The search varies the biaxial strain in the (0001) plane until the volume per atom of ZrCu2P2 (P-3m1) matches 15.249 Å³ within 0.020 Å³, using PBEsol in GPAW. Runs are possible at -0.8, 0, +0.8 and +1.6 % only.

A first run at 0 % returns 15.094 Å³. The current value is too low. It is known that stretching a crystal usually gives it more volume. This points the search to +1.6 %, and the run there gives 15.395 Å³. The last two runs, joined by a straight line, point to about +0.82 %. The search takes +0.8 %, the nearest available, and obtains 15.244 Å³. The value falls within the tolerance of the target, which ends the search.